Here there are 10 lead-doped crystals, and the goal is the one whose maximum gap near the Fermi level comes to 2.984 eV, within 0.060 eV. Each candidate is calculated separately with r2SCAN, using the unnamed code.

To start with, this is the distance to the site's neighbours of each candidate from earlier calculations:

```
candidate   crystal structure                                                              defect  mean distance to neighbours (Å)
Bi2TeO2                I4/mmm                                          Pb-doped, cell of 25 atoms                            2.512
AlAgTe2                 I-42d                                          Pb-doped, cell of 32 atoms                            3.098
Sc2InN3                 P-3m1  Pb-doped, +3% biaxial strain in the (0001) plane, cell of 24 atoms                            2.416
Ga4GeO8                  C2/m                                          Pb-doped, cell of 26 atoms                            2.257
GaInCu2O4                Pmma                                          Pb-doped, cell of 32 atoms                            2.299
K2Al2Sb2O7              P-3m1                                          Pb-doped, cell of 26 atoms                            2.088
ScInCdO4                  R3m                                          Pb-doped, cell of 28 atoms                            2.353
Sc3AlN4                  R-3m                                          Pb-doped, cell of 32 atoms                            2.292
NbAu3Te4                P-43m                                          Pb-doped, cell of 32 atoms                            3.054
Y2ScInN4                I-4m2                                          Pb-doped, cell of 32 atoms                            2.467
```

We lean on earlier results for lead-doped crystals here, which show that those with a larger distance to the site's neighbours mostly have a smaller maximum gap near the Fermi level. The first candidate is Pb-doped AlAgTe2, with a maximum gap near the Fermi level of 1.206 eV. The value is too low. The next choice is therefore Pb-doped ScInCdO4, which has a smaller distance to the site's neighbours of 2.353 Å, and its result is 0.831 eV. That went the wrong way: Pb-doped ScInCdO4 takes us further from the target, which shows the distance to the site's neighbours alone doesn't decide it. We keep going. Since that is too low, Pb-doped K2Al2Sb2O7, with a smaller distance to the site's neighbours of 2.088 Å, is next. Result: 3.025 eV. With that result, close to 2.984 eV, this crystal is the one the search was looking for.